**Screening crystals that contain magnesium for a chosen value of the minimum direct gap**

Using r2SCAN+rVV10 in VASP 6.6.1, we calculate the minimum direct gap of 9 crystals that contain magnesium one at a time until one comes to 2.2 eV, within 0.1 eV. Before these calculations, the structures were relaxed using PBEsol, which is not the method used for the values here.

As a guide, the following table lists the mean atomic mass of each candidate, which is known beforehand.

```
candidate,structure,mean atomic mass (u)
MgTiO3,R-3,24.03
Mg3ZnSn2O8,R-3m,35.98
Mg2PCl,P-6m2,28.76
Mg5PbSe4S2,Cm,59.06
Mg2SbBr,P-6m2,62.57
Mg2ZnCdO4,P4mm,36.30
Mg4TeSe2S,Pm,51.85
MgSO4,Cmcm,20.06
MgZn5O6,C222,37.27
```

The choice is guided by what earlier results show for crystals that contain magnesium, namely that a higher mean atomic mass mostly comes with a smaller minimum direct gap. For the first candidate, Mg4TeSe2S, the calculation gives 2.5 eV. The result lies above the target. We therefore move to Mg5PbSe4S2, with a higher mean atomic mass of 59.06 u, and obtain 2.2 eV. This result is within the tolerance of the target value, so the search stops, having needed two runs.